Finding a crystal with a chosen formation energy among crystals of space group Pm

We have 14 crystals of space group Pm and want one whose formation energy is -1.4635 eV/atom, give or take 0.0800 eV/atom. We calculate the formation energy for one candidate after another with PBE in Quantum ESPRESSO.

The table below collects the volume per atom of each candidate, as earlier calculations give it.

```json
[
  {"candidate": "BeCd2HgSe4", "volume per atom (Å³)": 26.4},
  {"candidate": "AlGa3In4PN7", "volume per atom (Å³)": 14.6},
  {"candidate": "Si2GeSnO8", "volume per atom (Å³)": 9.5},
  {"candidate": "Mg2GeSnO4", "volume per atom (Å³)": 15.6},
  {"candidate": "CoPt3Si2Ge2", "volume per atom (Å³)": 15.2},
  {"candidate": "BaSrTi2O6", "volume per atom (Å³)": 12.9},
  {"candidate": "Pd2Pt2Si3Ge", "volume per atom (Å³)": 15.6},
  {"candidate": "GeSn5N8", "volume per atom (Å³)": 16.3},
  {"candidate": "AlGa3In2N6", "volume per atom (Å³)": 13.0},
  {"candidate": "MgPt3N3F3", "volume per atom (Å³)": 14.0},
  {"candidate": "Ti4Ni4PtSi2Ge", "volume per atom (Å³)": 13.9},
  {"candidate": "HfSiGe3SnAs8", "volume per atom (Å³)": 27.1},
  {"candidate": "NiPtSiGe", "volume per atom (Å³)": 14.6},
  {"candidate": "Hf2CN", "volume per atom (Å³)": 12.2}
]
```

If we look at earlier results for crystals of space group Pm, a larger volume per atom mostly comes with a higher formation energy. We choose the next candidate with that in mind.

We begin with AlGa3In4PN7 and get -0.2151 eV/atom. Since we're above the target, we try Si2GeSnO8, with its smaller volume per atom of 9.5 Å³. It gives -1.9975 eV/atom. A straight line through the last two results puts the target at a volume per atom of about 11.0 Å³. Of the crystals left, Hf2CN comes nearest, at 12.2 Å³, and gives -1.4233 eV/atom. That matches what we want, so this crystal is our answer.